Calculations with PBEsol in the unnamed code are used to determine the biaxial strain in the (0001) plane at which AlGaSbAs (R3m) has a volume per atom of 26.19 Å³, within 0.10 Å³. Calculations are available only at -3, -1.5, 0, +1.5 and +3 %, so the question can be answered only for these settings.

A first calculation is made at 0 % and gives 25.66 Å³. It is known that stretching a crystal usually gives it more volume. With the current value too low, the search therefore continues at +3 %, where the result is 26.83 Å³. A linear estimate based on the last two results gives about +1.4 %. At +1.5 %, the nearest available setting, the value is 26.24 Å³. That value is acceptable, and the search is complete.